BaZrO3 (cubic perovskite): reaching a target density by varying the strain along [001] under uniaxial stress

For BaZrO3 (cubic perovskite), we look for the strain along [001] under uniaxial stress that brings the density to 6.24 g/cm³, allowing a tolerance of 0.01 g/cm³. Each run is a PBEsol calculation in the unnamed code. Calculations can be run only at the settings -2, -1, 0, +1 and +2 %.

Our starting point is 0 %. There the result is 6.28 g/cm³. We know that stretching a crystal usually lowers its density. With the current value too high, this points to +2 % as the next setting, and the run there gives 6.21 g/cm³. A straight line through the last two runs reaches the target at about +1.1 %. The nearest setting available is +1 %, which gives 6.25 g/cm³. Since this falls within the tolerance, the search ends after three runs.